## Searching among crystals that contain nickel for a chosen density of states near the Fermi level

We look for a crystal with a density of states near the Fermi level of 0.734 states/eV per atom, within 0.040 states/eV per atom, among 10 crystals that contain nickel, calculating one candidate after another with vdW-DF-cx in SIESTA. Before any of these values were calculated, the structures were relaxed using PBE. Each candidate comes with a known mean atomic mass, listed here:

| candidate | mean atomic mass (u) |
|---|---|
| NiPdSiGe (P2_1/m) | 66.46 |
| Fe3Co2Ni (P-3m1) | 57.35 |
| CoNiPt (P2/m) | 104.24 |
| FeNi3 (Cu3Au type) | 57.98 |
| Ni2SiGe (Pmm2) | 54.53 |
| MnFe4Ni3Pt2 (Pm) | 84.46 |
| TiNiSi2 (Pmn2_1) | 40.68 |
| Co2NiW3 (P-3m1) | 121.35 |
| Ni2Pd (P-3m1) | 74.60 |
| ZrHfNi6B (P4mm) | 70.30 |

Among crystals that contain nickel, a higher mean atomic mass has usually gone hand in hand with a higher density of states near the Fermi level. That pattern steers the search. First up is Ni2SiGe: its density of states near the Fermi level comes out at 0.321 states/eV per atom. That is too low, so the next candidate should have a higher mean atomic mass: Ni2Pd, with 74.60 u. It gives 1.775 states/eV per atom. A straight line through the last two points suggests a mean atomic mass near 60.23 u. Of those left, FeNi3 (57.98 u) comes closest, and yields 0.748 states/eV per atom. This crystal is the one the search set out to find.